# Matching a wanted density within crystals of space group R-3 that contain tin

Task: among 14 crystals of space group R-3 that contain tin, find one whose density is 7.897 g/cm³, within 0.200 g/cm³. Candidates are computed one after another. We use PET-OMat-S in UPET. The table below lists the known mean atomic mass of each candidate.

\begin{tabular}{lr}
\hline
candidate & mean atomic mass (u) \\
\hline
SiSn3O8 & 42.7 \\
NiAu5Sn6 & 146.3 \\
ZnSnO3 & 46.4 \\
CdSnF6 & 43.1 \\
CaSnO3 & 41.4 \\
MgSnO3 & 38.2 \\
NiCu5Sn6 & 90.7 \\
BaSnO3 & 60.8 \\
Ge3SnO8 & 38.7 \\
Ni5AuSn6 & 100.2 \\
FeCu5Sn6 & 90.5 \\
Zr3SnO8 & 43.4 \\
Cu2WSnO6 & 52.6 \\
MgSnSe3 & 76.0 \\
\hline
\end{tabular}

For crystals of space group R-3 that contain tin, mean atomic masses and densities mostly rise together in earlier results. So a higher mean atomic mass points to a higher density. The choice follows this rule.

The first calculation is for MgSnO3. It yields 5.407 g/cm³.

This is too low. So a crystal with a higher mean atomic mass comes next. That is FeCu5Sn6, with a mean atomic mass of 90.5 u. It gives 7.880 g/cm³.

This matches the target of 7.897 g/cm³. The crystal sought is found after two runs.